The aim of this part is to find the share of Se replaced by S at which the volume per atom of Y4P2Se3 (P-43m) reaches 30.303 Å³, to within 0.100 Å³, using PBE calculations in GPAW 26.7.0. Only the settings 0, 33.3, 66.7 and 100 % were available for the runs.

Starting at 100 %, the calculation returns 29.512 Å³.

A value below the target was obtained in the first run, which used a setting at one end of the range. The search is therefore continued on the one remaining side, with 66.7 %. The result is 30.241 Å³. As this falls within the allowed deviation from 30.303 Å³, the search stopped here, having taken two runs in total.